# Reaching a target density in Hf5N5O2 (C2/m) by varying the strain along [010] under uniaxial stress

The question: at which strain along [010] under uniaxial stress does the density of Hf5N5O2 (C2/m) reach 11.930 g/cm³, within 0.004 g/cm³? Calculations with MACE-MPA-0 in MACE answer it. Only the settings -1.5, -1, -0.5 and 0 % are open to us.

The starting point is 0 %. There the value is 11.842 g/cm³. At this point the value is too low. A known fact helps here: stretching a crystal usually lowers its density. It points the search toward -0.5 %. The value for -0.5 % is 11.872 g/cm³. By a linear estimate, the target lies at about -1.47 %. The nearest setting available is -1.5 %, which yields 11.931 g/cm³. That result is close enough to the target of 11.930 g/cm³. The search stops here.